# Target density of SiGe2SnO8 (C2/m): scan in biaxial strain in the (001) plane

For SiGe2SnO8 (C2/m), the biaxial strain in the (001) plane is varied until the density is within 0.007 g/cm³ of 5.947 g/cm³. All runs use rigid-ion Morse in LAMMPS. Runs exist for -1, -0.5, 0, +0.5 and +1 % only. Other settings are not covered.

Starting value: 5.909 g/cm³ at +1 %.

Value so far: too low. Physically, stretching a crystal usually lowers its density. The search therefore moves to 0 %, with the result 5.975 g/cm³.

Fitting a straight line to the last two results puts the target near +0.42 %. The run at +0.5 %, the closest available setting, gives 5.942 g/cm³.

This value meets the target within the tolerance, and the search is finished after three runs.

For reference, the complete list of runs follows, ordered by time of execution.

\begin{tabular}{lr}
\hline
strain (\%) & density (g/cm³) \\
\hline
1 & 5.909 \\
0 & 5.975 \\
0.5 & 5.942 \\
\hline
\end{tabular}